The question is which of 9 sheets that contain sulfur reaches a minimum direct gap of 1.0 eV, give or take 0.1 eV. Each candidate gets its own LDA calculation in CP2K.

The table below collects the mean nearest-neighbour distance of the candidates, as found in earlier calculations.

| candidate | form | mean nearest-neighbour distance (Å) |
|---|---|---|
| Bi2Sb2Te5S | 2 layers | 2.9676 |
| Ga2SeS | turned 180°, Se over Ga | 2.3772 |
| Ge4SeS3 | single layer | 2.4120 |
| Pb4SeS3 | single layer | 2.7234 |
| GaInS2 | 3 layers | 2.4129 |
| AlBiS3 | 2 layers | 2.4058 |
| MoS2 | turned 180°, S over a hollow | 2.3855 |
| BiSbS3 | 3 layers | 2.7246 |
| Mo3Se2S4 | 2 layers | 2.4101 |

For sheets that contain sulfur, a larger mean nearest-neighbour distance has mostly gone with a smaller minimum direct gap in earlier results, so that's a useful guide here.

1. Our first calculation is for Pb4SeS3, and it gives 0.8 eV.
2. Since the result is below the target, we pick GaInS2 with its smaller mean nearest-neighbour distance of 2.4129 Å. That gives 1.1 eV.

So the search stops here: this crystal is the one, found after two runs.